## Log: screening crystals that contain copper by formation energy

Question for this entry: which of the 11 crystals that contain copper reaches a formation energy of -2.58 eV/atom (within 0.10 eV/atom)? Each candidate gets its own MACE-MPA-0 calculation in MACE.

I collected the mean nearest-neighbour distance of the candidates from earlier calculations:

| candidate | mean nearest-neighbour distance (Å) |
|---|---|
| NiCu2Ru (R3m) | 2.55 |
| CoNiCuSn (P2_1/m) | 2.57 |
| NiCuRu (Imm2) | 2.58 |
| Cu5Pt (P2/m) | 2.57 |
| In3Cu (Immm) | 2.83 |
| AlCuSi2O6 (C2/c) | 1.66 |
| Mg4CuO5 (R-3m) | 2.13 |
| LiAl4Cu3O8 (C2) | 1.82 |
| Cu3SbS4 (I-42m) | 2.33 |
| NiCu2Ag3Sn2 (Pmm2) | 2.73 |
| Al2CoCu (P2/m) | 2.52 |

I go by a trend among crystals that contain copper: a larger mean nearest-neighbour distance usually comes with a higher formation energy. Candidate 1 is NiCu2Ag3Sn2. Result: 0.05 eV/atom. That is too high, so next is a crystal with a smaller mean nearest-neighbour distance: AlCuSi2O6, at 1.66 Å. It gives -2.61 eV/atom. This is within tolerance, so the search ends here after two runs.